A target net spin moment per atom among crystals that contain cobalt

Target: a net spin moment per atom of 0.240 μB, within 0.050 μB. Candidates: 9 crystals that contain cobalt. Each is calculated in turn with PBE, using FLEUR.

Earlier calculations give the density of states near the Fermi level of each candidate:

| candidate | structure | DOS within 0.2 eV of the Fermi level (states/eV per atom) |
|---|---|---|
| Co4Si3Ge | Pm | 0.506 |
| CrCo3 | R-3m | 1.459 |
| InCoAgPd | P3m1 | 0.856 |
| LaCoPO | P4/nmm | 0.307 |
| Al5Co3Ru2 | P-6m2 | 0.842 |
| CoMoGe | P-62m | 0.990 |
| FeCoNiPd | Pmmm | 0.717 |
| Mn3CoSi4 | R3 | 0.638 |
| Fe2Co3Cu3 | P4mm | 0.840 |

The choice uses a trend from earlier results for crystals that contain cobalt: where the density of states near the Fermi level is higher, the net spin moment per atom is mostly larger. Starting with LaCoPO, the calculation gives 0.131 μB. Too low, so next a crystal with a higher density of states near the Fermi level: Co4Si3Ge, at 0.506 states/eV per atom. It gives 0.138 μB. The result is below the target. A higher density of states near the Fermi level is needed, so Mn3CoSi4 (0.638 states/eV per atom) comes next and gives 0.217 μB. The search is over: this is the crystal sought. Total: three runs.